# Finding the biaxial strain in the (001) plane for a target in-plane stress in Ba2SnO4 (I4/mmm)

The workflow varies the biaxial strain in the (001) plane for Ba2SnO4 (I4/mmm). It stops when the calculated in-plane stress is within 0.30 GPa of 2.80 GPa. All runs use optB88-vdW in CP2K. The available settings are limited to -1.6, -0.8, +0.8 and +1.6 %.

Run one uses -1.6 %. It yields -3.11 GPa. The value so far is too low. Since more stretching needs more tensile stress, the next setting is taken from the side this points to. That setting is -0.8 %. It gives -1.49 GPa.

The linear estimate through the two latest points is +1.32 %. Rounded to an available setting, this is +1.6 %. The calculation there gives 2.61 GPa. This meets the tolerance. The workflow ends the search.